**Finding the biaxial strain in the (100) plane that gives NbP (I4_1md) a chosen mean nearest-neighbour distance**

We want to find the biaxial strain in the (100) plane at which NbP (I4_1md) has a mean nearest-neighbour distance of 2.486 Å, give or take 0.001 Å. To find it, we run LDA calculations in SIESTA. The available settings are limited to -2.4, -1.6, -0.8 and 0 %.

We start at 0 % and get 2.509 Å. Our current value is too high, and stretching a crystal usually moves its atoms apart. The search therefore moves to -0.8 %, which gives 2.501 Å.

A straight line through the last two runs reaches the target at about -2.30 %. The nearest setting available is -2.4 %, which gives 2.485 Å. The result is close enough to the target, so we are done after three runs.

Here is a summary of all the runs above, kept in the order in which they were carried out.

```
strain (%)  mean nearest-neighbour distance (Å)
0                                         2.509
-0.8                                      2.501
-2.4                                      2.485
```